The task was to find the strain along [001] under uniaxial stress that brought the volume per atom of In4AsP3 (Amm2) to 27.36 Å³, within 0.01 Å³. Each run was a MACE-MPA-0 calculation done in MACE. We restricted ourselves to -2, -1, 0, +1 and +2 %, because no calculations could be carried out at any other setting.

The first run, at +1 %, gave 27.43 Å³.

We were too high at this stage. Since stretching a crystal usually gives it more volume, we moved to −1 %, on the side that should correct this. That run gave 27.30 Å³.

A linear estimate from the last two runs put the target near −0.1 %. We used 0 %, the closest setting we could take, and obtained 27.36 Å³.

That was close enough, and the search ended here.